Which biaxial strain in the (001) plane brings the Fermi velocity of Pd (fcc) to 2.81 ×10⁵ m/s? We accept results within 0.01 ×10⁵ m/s. Each run is done with VASP at the PBE level. Runs are only possible at -3, -2, -1 and 0 %.

Starting point: 0 %. This gives 2.75 ×10⁵ m/s.

Run one sat at the edge of the available settings. The value it gave was too low. So the search can only move one way from here. Next up is -2 %, which gives 2.83 ×10⁵ m/s.

The runs at -2 % and 0 % lie on either side of the target. A run at -1 %, between them, gives 2.78 ×10⁵ m/s.

No setting reaches the target of 2.81 ×10⁵ m/s. The results for -2 % and -1 % lie on either side of it. Neither is within the tolerance. The closest is -2 %, with 2.83 ×10⁵ m/s. A straight line between the two results reaches the target at about -1.6 %.